We look for the thickness of a film with (100) faces at which the mean nearest-neighbour distance of AlB2N3 (Imm2) reaches 1.5499 Å within 0.0020 Å, and answer this with PET-OMAD-S+D3(BJ) calculations in UPET 0.3.1. Only the settings 4.1, 5.5, 6.8 and 8.2 Å are open to calculation.

The first run, at 8.2 Å, gives 1.5747 Å.

A first result above the target at the outermost setting leaves only one direction open. The search therefore turns to 5.5 Å and finds 1.5498 Å. The value falls within the tolerance, and the search concludes here.